**Density across a set of crystals that contain silicon**

Among 14 crystals that contain silicon, a crystal with a density within 0.2 g/cm³ of 2.5 g/cm³ is sought. Each candidate is calculated in turn with PET-OMAD-S, using UPET 0.3.1.

Each candidate's mean atomic mass is known beforehand and is given here.

| candidate | structure | mean atomic mass (u) |
|---|---|---|
| HfSiGe2N4O2 | P1 | 43.99 |
| ZrSi3C4 | P3m1 | 27.94 |
| Ag2HgSiTe4 | I-42m | 119.35 |
| TiSi2O6 | C2 | 22.23 |
| HfSiS4 | Cmmm | 55.80 |
| Si7C | P-43m | 26.08 |
| Si6GeC5 | Pmm2 | 25.10 |
| Ti2WSi2Ge4 | C2 | 69.58 |
| MoSiGe | Pmc2_1 | 65.55 |
| WSi2GeO8 | Pm | 36.72 |
| HfSi3Ge2C2 | P3m1 | 54.00 |
| HfNbSi4 | F222 | 63.96 |
| W2SiGeO8 | Pmmm | 49.70 |
| Si2GeSn | Cm | 61.88 |

Earlier results for crystals that contain silicon show that those with a higher mean atomic mass mostly have a higher density. This trend guides the choice of candidates. For the first candidate, W2SiGeO8, the density comes out as 8.2 g/cm³. This lies above the target. With its lower mean atomic mass of 22.23 u, TiSi2O6 is calculated next and gives 2.5 g/cm³. This result lies within the tolerance, so this crystal is the one looked for.